The biaxial strain in the (001) plane at which SiC (zinc blende) reaches a given strain normal to the plane

Let us ask at what biaxial strain in the (001) plane the strain normal to the plane of SiC (zinc blende) equals 0.360 %, allowing a tolerance of 0.070 %. The answer comes from calculations with PW91, made in GPAW. Only a discrete set of settings can be examined here, namely -1, -0.5, +0.5 and +1 %.

Starting at -1 %, we find 0.655 %.

The value so far is too high. Since a crystal that is stretched in a plane usually gets thinner across it, the next setting lies on the side that corrects this, and it is -0.5 %. It gives 0.328 %. The result meets the target of 0.360 % within the tolerance, which ends the search after two runs.